In this example, the pressure is sought at which the lattice parameter b of GaInTeS (Fmmm) reaches 10.717 Å, within 0.030 Å. The question is answered by calculations with PET-OMat-S in UPET. The choice of settings is limited, since a run can be set up only at 0, 1, 2, 3 and 4 GPa.

To begin with, a calculation is made at 0 GPa. It gives 11.073 Å. So far the result is too high. It is known that pressure usually shortens the lattice parameters. Accordingly, 1 GPa is tried next, and 10.872 Å is obtained. By a linear estimate through the last two points, about 1.8 GPa would be needed. The run is therefore made at 2 GPa, the nearest available setting, and gives 10.717 Å. The required accuracy has been reached, and the search is finished with three runs.